The question addressed here is which biaxial strain in the (110) plane yields a volume per atom of 12.38 Å³ for Si4GeC3 (P-43m), within 0.03 Å³. It is answered by PBE calculations in GPAW. Only the settings -3, -2, -1 and 0 % could be sampled in the runs.

At 0 %, a value of 12.95 Å³ is obtained.

Because stretching a crystal usually gives it more volume, and the current value is too high, the search was moved to -1 %. There, 12.75 Å³ was obtained.

A linear estimate from the last two runs places the target at about -2.9 %. The calculation is therefore performed at -3 %, the closest available setting, and yields 12.37 Å³.

This meets the target: at -3 %, 12.37 Å³ is obtained.